Search among crystals that contain manganese for a crystal with a given density

Using VASP with PBEsol, I determine which of 11 crystals that contain manganese has a density of 6.56 g/cm³, to within 0.10 g/cm³, by calculating one candidate after another.

The candidates and their known mean atomic masses:

| candidate | structure | mean atomic mass (u) |
|---|---|---|
| CaZrMn2Co2 | Imm2 | 60 |
| Mn5Ni4Pt | P4/mmm | 70 |
| MnAl5Co2Ni2 | P4/mmm | 43 |
| Ti2MnPbO6 | P4/mmm | 45 |
| MnFe2CoB4 | Pm | 34 |
| Mn3Si | P6_3/mmc | 48 |
| MnNi3 | P-6m2 | 58 |
| MnFe2 | C2/m | 56 |
| KMnAs | P4/nmm | 56 |
| MnRh2Sn | Heusler | 95 |
| MnFe3 | Cmmm | 56 |

I guide the choice by a trend seen in earlier results for crystals that contain manganese: those with a higher mean atomic mass mostly have a higher density.

For the first candidate, Mn3Si, the result is 7.32 g/cm³.

With the result above the target, I go to a lower mean atomic mass and calculate MnAl5Co2Ni2 (43 u). It gives 6.03 g/cm³.

The linear estimate points to a mean atomic mass of about 45 u. I take Ti2MnPbO6, whose mean atomic mass of 45 u is nearest among the remaining ones, and get 6.54 g/cm³.

The result is close enough to 6.56 g/cm³, so this crystal is my answer.